The exercise asked which of 11 films with (100) faces had an electron affinity of 3.295 eV, within 0.070 eV. The electron affinity was calculated with HSE06 in VASP 6.6.1, one candidate at a time. Before these calculations, the crystal structures had been relaxed with PBEsol.

The table below lists the band gap of each candidate, taken from earlier calculations.

| candidate | crystal structure | film | band gap (eV) |
|---|---|---|---|
| Rb2CdCl4(100) | I4/mmm | 13.0 Å | 4.52 |
| Ga3Sb2As(100) | I-4m2 | 4.2 Å | 1.46 |
| Si2Ge3Sn(100) | I-4m2 | 4.0 Å, H-capped | 2.20 |
| Cd3Te2Se(100) | I-4m2 | 6.7 Å | 2.19 |
| Ga5Sb3AsN(100) | – | 8 Å, N at the surface | 1.38 |
| Si2Ge(100) | C2/m | 11.7 Å, H-capped | 1.66 |
| Te5Se(100) | C2 | 17.6 Å | 0.86 |
| YAl4N5(100) | C2/m | 13.0 Å | 1.26 |
| KMg3In2Bi3(100) | – | 7 Å, In at the surface | 0.50 |
| ZrSe2(100) | P2_1/c | 6.4 Å | 0.47 |
| CdCu2GeSe4(100) | I-42m | 14.3 Å | 1.41 |

For films with (100) faces, earlier results indicated that a larger band gap mostly went with a smaller electron affinity. We used this to choose among the candidates.

1. For the first candidate, CdCu2GeSe4(100), the calculation gave 4.747 eV.
2. Since the last result was too high, a candidate with a larger band gap was taken. For Rb2CdCl4(100) (4.52 eV), 2.539 eV was obtained.
3. Since the value was below the target, the search moved to a smaller band gap with Si2Ge3Sn(100), at 2.20 eV, which gave 2.896 eV.
4. The value lay below the target, so the search moved to a smaller band gap. For Si2Ge(100), with 1.66 eV, the calculation gave 3.330 eV.

This crystal fell within the tolerance, so the search was complete after four runs.